# Finding the share of Sn replaced by Cu that gives SnO (single layer) a chosen mean nearest-neighbour distance

This section searches for the share of Sn replaced by Cu that brings the mean nearest-neighbour distance of SnO (single layer) to 1.937 Å, to within 0.020 Å, using PET-OMat-S calculations in UPET 0.3.1. For this question the available settings are 0, 25, 50, 75 and 100 %. No other values can be computed.

A first run is made at 0 %. It gives 2.257 Å. The first run used a setting at one end of the available range, and its result was too high. Only settings on one side of it remain, so the next run uses 25 %, which gives 2.070 Å. A straight line through the last two runs reaches the target at about 43 %. The nearest available setting is 50 %, which gives 2.031 Å. Moving on in the same direction, the next run at 75 % gives 1.987 Å. The value moved toward the target without reaching it. Going further, to 100 %, gives 1.945 Å. The target of 1.937 Å is met at 100 %, with a value of 1.945 Å, after five runs.

For reference, all of these runs are collected in the following table in the order they were carried out.

| share replaced (%) | mean nearest-neighbour distance (Å) |
|---|---|
| 0 | 2.257 |
| 25 | 2.070 |
| 50 | 2.031 |
| 75 | 1.987 |
| 100 | 1.945 |